### Finding the biaxial strain in the (0001) plane that gives NaLiS2 (P6_3/mmc) the wanted minimum direct gap

I looked for the biaxial strain in the (0001) plane that brings the minimum direct gap of NaLiS2 (P6_3/mmc) to 0.99 eV, within 0.02 eV, using revTPSS in VASP. Keep in mind that runs are only possible at -3, -1.5, 0, +1.5 and +3 %, so the answer has to be one of those settings.

The first run, at 0 %, gives 1.11 eV. That's too high, and from one run there's no telling which way to go, so the second run is at -1.5 %. It gives 0.99 eV. That's within the tolerance, so the search is done.